Which of 8 crystals that contain silicon has a minimum direct gap of 2.6 eV, within 0.1 eV? The minimum direct gap is calculated with PBE in GPAW for one candidate at a time. The table below summarises the formation energy of the candidates, known from earlier calculations.

```
candidate,structure,formation energy (eV/atom)
Si5Sn,I-4m2,0.10
SiGe3O8,Immm,-1.81
Si3SnO8,Immm,-2.20
Si6Ge5Sn,Cm,0.05
SiGe2SnO8,P3,-1.75
Sc2ZrSiO7,Cm,-3.24
SiGeSn2O8,C2,-1.73
SnSiO4,I4_1md,-1.97
```

Among crystals that contain silicon, a higher formation energy has mostly gone with a smaller minimum direct gap in earlier results, and this guides the search.

Calculated first, SiGe2SnO8 gives 3.0 eV. That is too high, so a crystal with a higher formation energy comes next: SiGeSn2O8, whose formation energy is −1.73 eV/atom. It gives 2.6 eV. The crystal thus meets the target within the tolerance, and the search ended.